## Tuning the lattice parameter c of Al2GaAs2P (P3m1) by pressure

The aim is to find the pressure that brings the lattice parameter c of Al2GaAs2P (P3m1) to 9.6591 Å within 0.0040 Å, using PBEsol calculations performed in VASP 6.6.1. The available runs are restricted to the settings 0, 0.5, 1 and 2 GPa.

The search starts at 0.5 GPa, where the result is 9.6773 Å. As the current value is too high and pressure usually shortens the lattice parameters, the search moves to 2 GPa. The result there is 9.6173 Å. The last two results, joined by a straight line, reach the target at roughly 0.96 GPa. At 1 GPa, the nearest available setting, the result is 9.6567 Å. This meets the target within the tolerance, and the search is concluded.